## Setting the mean nearest-neighbour distance of SiGe9Sn2 (Cm) by adjusting the strain along [001] under uniaxial stress

For SiGe9Sn2 (Cm), I determine with LDA calculations in the unnamed plane-wave code the strain along [001] under uniaxial stress at which the mean nearest-neighbour distance comes to 2.4360 Å within 0.0005 Å. For this question I was limited to -0.75, 0, +0.75 and +1.5 %.

I begin at 0 %, where I find 2.4393 Å. At this point my result was too high. It is known that stretching a crystal usually moves its atoms apart, so the next setting I chose was -0.75 %, and it yielded 2.4359 Å. This is close enough to 2.4360 Å to meet the tolerance, and I stopped there. Between the runs, interpolation gives about -0.728 % as the setting for exactly 2.4360 Å.